The search covers 13 crystals that contain germanium, looking for a minimum direct gap of 2.146 eV within 0.100 eV, and each candidate is calculated individually with HSE06 in VASP. The geometries used here come from an earlier relaxation with PBE.

The table below gives the mean atomic mass of each candidate, which is already available.

| candidate | mean atomic mass (u) |
|---|---|
| SiGe3 (R3m) | 61 |
| HfPtGe (half-Heusler) | 149 |
| TiGe (zinc blende) | 60 |
| MgGeSn2O6 (R3) | 43 |
| GeSnN2 (R3m) | 55 |
| Zr2SiGeO8 (I-4) | 34 |
| TiGeO3 (cubic perovskite) | 34 |
| ZrSi5Ge6 (P3m1) | 56 |
| ZnCdGe2O6 (R3) | 42 |
| GeBi2Te3Se (Imm2) | 136 |
| Si5Ge8Sn3 (Cm) | 67 |
| Si2Ge (I-4m2) | 43 |
| Ge2N2O (C2/m) | 38 |

Among crystals that contain germanium, earlier results indicate that a higher mean atomic mass usually goes with a smaller minimum direct gap. That trend is used to guide the search.

The first candidate is SiGe3, and its minimum direct gap comes out at 0.871 eV. That is too low, so the next candidate should have a mean atomic mass that is lower: Zr2SiGeO8, with 34 u. It gives 5.930 eV. Drawing a straight line through the two most recent results suggests a mean atomic mass near 54 u, so the next candidate is GeSnN2, with 55 u, which yields 2.149 eV. This is the crystal we were looking for, so the search stops here.